## Tuning the density of Mo4Te3Se2S3 (Cm) by share of Mo replaced by Re

This memo reports a search for the share of Mo replaced by Re at which Mo4Te3Se2S3 (Cm) has a density of 8.3 g/cm³, to within 0.1 g/cm³. All runs use PBE+D3(BJ) in the unnamed code. Runs are available only at 0, 25, 50, 75 and 100 %.

A first calculation at 75 % returns 8.8 g/cm³.

A second point is needed to find the direction, as the value is too high. At 50 % it is 8.3 g/cm³.

This lies within tolerance of the target of 8.3 g/cm³, and the search ends after two runs.